Among 8 crystals of four elements, one with a mean nearest-neighbour distance of 2.2066 Å, within 0.0200 Å, is sought. Candidates are calculated one at a time with PBEsol in GPAW.

For all candidates, the mean atomic mass is known in advance:

| candidate | mean atomic mass (u) |
|---|---|
| Cs2NaCoF6 (Fm-3m) | 46.2 |
| NbVAsP (Imm2) | 62.4 |
| Ga3InSb3As (Amm2) | 95.5 |
| Zn2CdTe2Se (P3m1) | 96.2 |
| Na2CdSnSe4 (I-42m) | 74.1 |
| CdHgTeS (R3m) | 118.2 |
| Na2AlBC2 (P-6m2) | 18.0 |
| Si4Ge3Pb2C3 (P3m1) | 65.1 |

Earlier results for crystals of four elements show that those with a higher mean atomic mass mostly have a larger mean nearest-neighbour distance. The choice of candidate follows this rule.

For Ga3InSb3As, the first candidate, the mean nearest-neighbour distance comes out as 2.6112 Å.

Since the result lies above the target, the next candidate should have a lower mean atomic mass. The choice is Cs2NaCoF6 (46.2 u), giving 2.2137 Å.

The crystal sought is thus found, its value meeting the target of 2.2066 Å within the tolerance.